At which biaxial strain in the (001) plane does the mean nearest-neighbour distance of MgCd2HgSe4 (I-42m) reach 2.611 Å, within 0.001 Å? We answer this with r2SCAN calculations in the unnamed code. Keep in mind that runs can be done at -2.4, -1.2, 0, +1.2 and +2.4 % and nowhere in between.

The first run, at 0 %, gives 2.607 Å. So far the result is too low. We know that stretching a crystal usually moves its atoms apart, so we move to +1.2 % and get 2.614 Å. Neither 0 % nor +1.2 % lands within the tolerance, although their results lie on either side of 2.611 Å. Of the two, +1.2 % comes closest, with 2.614 Å. Linear interpolation suggests the target would be met at about +0.7 %.